This memo tracks a search on GaInSb2 (P3m1). The pressure is varied until the maximum zone-centre phonon frequency without LO shift is 203.2 cm⁻¹ within 0.6 cm⁻¹. All runs use PBE in GPAW. We can run at 0, 0.5, 1 and 2 GPa and at no other setting.

Run 1 at 0 GPa gives 197.2 cm⁻¹. Run one was made at an extreme setting and came out too low. That leaves settings on one side only. 0.5 GPa is next, with a result of 200.4 cm⁻¹. A straight line through the last two runs reaches the target at about 0.94 GPa. The nearest available setting is 1 GPa. It gives 203.5 cm⁻¹. The target was 203.2 cm⁻¹. This result is within the tolerance, so the search stops.